# Matching a wanted static permittivity among crystals that contain rubidium

Our goal is a crystal with a static permittivity of 4.66, within 0.10, among 10 crystals that contain rubidium. With r2SCAN in the unnamed code, we calculate one candidate at a time until we find one. From earlier calculations we know the band gap of each candidate, and these values are collected in the table that follows.

| candidate | structure | band gap (eV) |
|---|---|---|
| ThRb2F6 | P-62m | 7.1 |
| Cs3RbF4 | Pm-3m | 6.0 |
| CsRbSnCl6 | F-43m | 3.1 |
| RbSbF6 | R-3 | 6.3 |
| RbBF4 | Cmcm | 8.4 |
| RbNaSe | half-Heusler | 2.3 |
| RbBiF6 | R-3 | 3.9 |
| Rb2SnCl6 | Fm-3m | 3.0 |
| RbPF6 | R-3 | 8.6 |
| RbAsF6 | R-3 | 6.6 |

Since earlier results for crystals that contain rubidium show that those with a larger band gap mostly have a lower static permittivity, we let the band gap guide our choice. Our first choice is CsRbSnCl6. Its static permittivity is 6.22. Too high. A crystal with a larger band gap should bring us closer, so we try Cs3RbF4 with 6.0 eV, which gives 9.77. Contrary to the rule of thumb, Cs3RbF4 takes us further from the target. Clearly the band gap does not decide everything, and the search goes on. Since we are above the target, the next candidate should have a larger band gap. We choose RbPF6, whose band gap is 8.6 eV, and get 4.48. A straight line through the last two results puts the target at a band gap of about 8.5 eV. Nearest remaining: RbBF4 (8.4 eV), which gives 4.12. The rule of thumb fails for RbBF4, whose result lies further from the target than before. The band gap alone does not settle the matter, and we carry on. Since we are below the target, the next candidate should have a smaller band gap. We choose RbAsF6, whose band gap is 6.6 eV, and get 4.59. This is the crystal we wanted, found after five runs.